Finding the biaxial strain in the (001) plane that gives AlInAs2 (P-4m2) the wanted density

This search looks for the biaxial strain in the (001) plane that gives AlInAs2 (P-4m2) a density of 4.691 g/cm³, within 0.005 g/cm³. All runs use r2SCAN in GPAW. Only a fixed set of settings is available for runs, namely 0, +0.75, +1.5 and +2.25 %.

Our first run is at 0 %, with a result of 4.756 g/cm³.

So far the result is too high. The physics helps here: stretching a crystal usually lowers its density. Following that, we go to +1.5 %, which gives 4.691 g/cm³.

That lands within the tolerance, so we are done after two runs.